## ZnSe (rock salt): biaxial strain in the (001) plane required for a given mean nearest-neighbour distance

This report covers a search for the biaxial strain in the (001) plane that gives ZnSe (rock salt) a mean nearest-neighbour distance of 2.646 Å within 0.003 Å, based on HSE03 calculations in the unnamed code. Only 0, +1, +2 and +3 % are available as settings for the runs.

Run 1 at 0 %: 2.669 Å. Setting +1 % was chosen next. The first run, at the end of the available range, had given a value above the target, which leaves only settings on one side. The run with +1 % gives 2.647 Å. The search ends here, since the result is close enough to the target. Total: two runs.